Transverse speed of sound among crystals of space group Cc

The search looked for a transverse speed of sound of 2.981 km/s, within 0.100 km/s, among 12 crystals of space group Cc. Each candidate was calculated in turn in MACE at the MACE-MPA-0 level. The candidates are listed below with their known mean atomic mass.

| candidate | mean atomic mass (u) |
|---|---|
| AlP3O9 | 20.30 |
| ScAlInN3 | 38.13 |
| SiGeCSO | 32.16 |
| Hf2SiN4 | 63.01 |
| TiGeN2O | 32.90 |
| In2PbO4 | 71.55 |
| Si3Ge3N8 | 29.59 |
| Na4GeO3 | 26.57 |
| TaSbO5 | 54.67 |
| FeCoB2 | 34.10 |
| AlGaSe3 | 66.72 |
| GeSe4C | 66.75 |

Among crystals of space group Cc, a higher mean atomic mass had mostly gone with a lower transverse speed of sound in earlier results. The choice was guided by this.

The search began with Si3Ge3N8, which gave 4.949 km/s. A candidate with a higher mean atomic mass was needed because the result was too high. AlGaSe3, with 66.72 u, gave 2.196 km/s. A straight line through the last two results put the target at a mean atomic mass of about 56.13 u. Of the remaining candidates, TaSbO5 came nearest, at 54.67 u, and it gave 3.279 km/s. Drawing a straight line through the previous two results pointed to a mean atomic mass of about 57.99 u. Among those left, Hf2SiN4 (63.01 u) was closest. Its result was 2.950 km/s. With this result the crystal sought was found, and no further candidates were calculated.